For Nb6CoRh (Pm-3), the share of Nb replaced by V is varied until the Debye temperature equals 429.9 K within 4.0 K. Each run uses PET-OMat-S in UPET. Runs are possible only at the following settings: 0, 16.7, 50, 83.3 and 100 %.

A first calculation at 83.3 % gives 475.0 K. This is above the target. One run does not show which direction lowers the value, so a second run is made at 50 %. It gives 427.8 K. This meets the target of 429.9 K within the tolerance, and the search is complete after two runs.